At which share of Ru replaced by Ge does the mean nearest-neighbour distance of TiRu3O8 (Immm) reach 1.934 Å, within 0.002 Å? This is answered with PBE calculations in VASP. The accessible settings are limited to 0, 33.3, 66.7 and 100 %, and no intermediate values can be run.

A first run at 0 % yields 1.944 Å. With the first run at the end of the available range and its result too high, all remaining candidates lie on one side. 66.7 % is tried next and gives 1.921 Å. Using a straight line through the last two runs, the estimate is about 29 %. The nearest setting, 33.3 %, yields 1.933 Å. This meets the target: at 33.3 % the result is 1.933 Å, after three runs in total.